### Finding the biaxial strain in the (001) plane that gives ZnS (rock salt) a chosen reflectance at 589 nm

We want the biaxial strain in the (001) plane that brings the reflectance at 589 nm of ZnS (rock salt) to 30.37 %. A deviation of up to 0.05 % is accepted. The runs use PBEsol, in VASP. We can only run the calculations at -2.4, -1.6, -0.8 and 0 %.

At 0 %, the starting point, the value is 30.75 %. The first setting was the outermost one available. Its value was too high. So the remaining choices all lie on one side. We try -1.6 % next and obtain 30.27 %.

The target is now bracketed by -1.6 % and 0 %. In between lies -0.8 %. There the value is 30.53 %. We stop here with no setting found. Between the neighbours -1.6 % and -0.8 %, the results straddle 30.37 %. Neither is within the tolerance. -1.6 % is nearest, giving 30.27 %. A straight line through both results hits the target at around -1.29 %.

The runs above are summarised in the table that follows, in the order in which they were made.

```
strain (%)  reflectance at 589 nm (%)
0                               30.75
-1.6                            30.27
-0.8                            30.53
```